Target: a lattice parameter a of 3.288 Å for YAlInN3 (P4mm), within 0.004 Å, to be reached by adjusting the pressure. Runs use MACE-MPA-0 in MACE 0.3.16. Runs are possible only at 0, 3, 6 and 12 GPa.

Starting at 0 GPa: 3.330 Å.

Pressure usually shortens the lattice parameters. With the current value too high, that points to 3 GPa, which gives 3.309 Å.

The last two runs give a linear estimate of about 6.0 GPa. Nearest available: 6 GPa, with 3.290 Å.

Close enough to 3.288 Å, and the search stops here.

Full run list, in order:

```
pressure (GPa)	a (Å)
0	3.330
3	3.309
6	3.290
```